For NbO2 (rutile), the pressure is varied until the calculated mean nearest-neighbour distance equals 2.0263 Å within 0.0010 Å. All runs use revPBE in SIESTA 5.4.2. Only the following settings can be evaluated: 0, 2, 4, 6 and 8 GPa.

The starting point is 6 GPa. The result there is 2.0198 Å. The value so far is too low. Since pressure usually brings the atoms closer together, the next run uses 4 GPa, which gives 2.0266 Å. This meets the tolerance, and the search is complete after two runs.